For In4SbAsP2 (Pm), we searched for the share of In replaced by Al that brings the volume per atom to 28.7 Å³, allowing a deviation of 0.3 Å³, using r2SCAN as implemented in VASP. Runs are available at 0, 25, 50, 75 and 100 % and at no other settings.

Our first calculation was done at 50 %. It yields 25.7 Å³.

This is too low. We needed a second point to see which direction helps and chose 75 %, which gives 24.4 Å³.

That step moved away from the target, so we turned around and tried 0 %, which yields 28.7 Å³.

The result falls within the tolerance, so this setting is the one we keep.

For reference, every run discussed so far is collected below in the order it was made.

```
share replaced (%),volume per atom (Å³)
50,25.7
75,24.4
0,28.7
```